The pressure is adjusted until the minimum optical phonon frequency of KBe2BO3F2 (R32) lies within 6.0 cm⁻¹ of 197.1 cm⁻¹. Each run uses PBEsol as implemented in VASP 6.6.1. Only the settings 0, 5, 10, 15 and 20 GPa are accessible in the calculations.

The search begins at 15 GPa, which gives 180.1 cm⁻¹. This value is too low. A single run does not show which way to go, so a second run is made at 20 GPa. It gives 195.3 cm⁻¹. This result lies within the tolerance, so the search ends here.